## Determination of the biaxial strain in the (0001) plane at which WTeS (P-6m2) attains a specified volume per atom

For WTeS (P-6m2), the biaxial strain in the (0001) plane is to be found at which the volume per atom equals 21.98 Å³ within 0.08 Å³. Runs are made with PET-MAD-S 1.6+D3(BJ) in UPET. The available settings are restricted to -2.4, -1.2, 0, +1.2 and +2.4 %.

The first run, at 0 %, gives 21.25 Å³.

A value that is too low has been obtained up to this point. Given that stretching a crystal usually gives it more volume, the next run is made at +2.4 %. The result is 22.03 Å³. The target of 21.98 Å³ is thus reached within the tolerance, and the search ends here.